## Screening crystals of space group R3m by Debye temperature

Calculations with PET-OMat-S in UPET are run on one candidate at a time to find which of 12 crystals of space group R3m has a Debye temperature of 252.2 K, within 10.0 K. The known mean atomic masses of the candidates are given in the table that follows.

```
candidate  mean atomic mass (u)
GaAlP2                       40
Zn4SnS5                      54
GdYPt2Sb2                   147
Ga5As4P                      68
Co3NiRu                      67
Al3GaInP5                    42
InBP2                        47
ScAuTe2                     124
In5As4P                      90
VCoNiSi3                     42
HfTiNb2C4                    58
Al5As4P                      47
```

Among crystals of space group R3m, earlier results indicate that a higher mean atomic mass mostly goes with a lower Debye temperature, so the search was steered by the mean atomic mass of each candidate. The search starts with Ga5As4P, whose Debye temperature comes out at 331.2 K. Since the value lies above the target, the search moves to a higher mean atomic mass and takes In5As4P (90 u), which yields 245.5 K. This crystal is the one that was looked for, and the search stopped here.